### Finding the biaxial strain in the (001) plane that gives Cd7Te4Se2S (Cm) a set density

For Cd7Te4Se2S (Cm), we search for the biaxial strain in the (001) plane that brings the density to 5.435 g/cm³. A result within 0.007 g/cm³ counts as a match. The method is PBE, and the program is VASP. The runs are limited to -1.6, -0.8, 0, +0.8 and +1.6 %.

We begin with a run at -0.8 %. It gives 5.420 g/cm³.

It is known that stretching a crystal usually lowers its density. The current value is too low, so the next setting was -1.6 %. This run gave 5.453 g/cm³. -1.6 % and -0.8 % are neighbouring settings. Their results enclose the target of 5.435 g/cm³. Still, both miss the tolerance. The nearer result is for -0.8 %, at 5.420 g/cm³. A straight line between them meets the target at about -1.16 %.